The aim is a density of 4.91 g/cm³ for Ge (P6_3/mmc), within 0.02 g/cm³, and the biaxial strain in the (0001) plane needed for it is determined by calculation (PBE, CP2K 2026.2). Only the settings -2, -1, 0, +1 and +2 % are available for the runs.

A first run was made at -1 %, giving 5.11 g/cm³.
It is known that stretching a crystal usually lowers its density. As the current value is too high, +1 % is chosen for the next run, and a value of 4.94 g/cm³ is obtained.
Since the last step moved in the right direction but fell short, a run further on, at +2 %, was made and gave 4.86 g/cm³.
Neither +1 % nor +2 % gives a result within the tolerance, although the target of 4.91 g/cm³ lies between their results and no setting exists between them. The setting +1 % comes closest, with 4.94 g/cm³. A linear estimate puts the target at about +1.4 %.